The question is which of 11 crystals that contain zirconium has a formation energy of -1.8384 eV/atom, within 0.1000 eV/atom. The formation energy is calculated with PBEsol in VASP 6.6.1, one candidate at a time.

The table below lists the candidates together with their volume per atom, taken from earlier calculations.

| candidate | volume per atom (Å³) |
|---|---|
| ZrPdSi (half-Heusler) | 18.32 |
| BaZr2SnO6 (P4/mmm) | 14.41 |
| Zr3HfC4 (Cmmm) | 12.61 |
| ZrHfW4 (F-43m) | 18.03 |
| ZrHf3Al2C2 (P3m1) | 16.45 |
| ZrNbB4 (Immm) | 9.56 |
| ZrZn4Bi2As2 (P4/mmm) | 22.46 |
| ZrTlCuN2 (P-4m2) | 17.63 |
| ZrGeO4 (P-4m2) | 10.55 |
| Zr6CN5 (C2/m) | 11.97 |
| ZrHfO4 (R-3m) | 10.69 |

In earlier results for crystals that contain zirconium, the volume per atom and the formation energy mostly rise together, and this relation guided which candidate came next.

1. For ZrHfW4, the first crystal calculated, the formation energy is -0.1501 eV/atom.
2. Too high a value calls for a smaller volume per atom, so Zr6CN5, with 11.97 Å³, follows and gives -1.8234 eV/atom.

Its result meets the target of -1.8384 eV/atom within the tolerance, which identifies it as the crystal sought.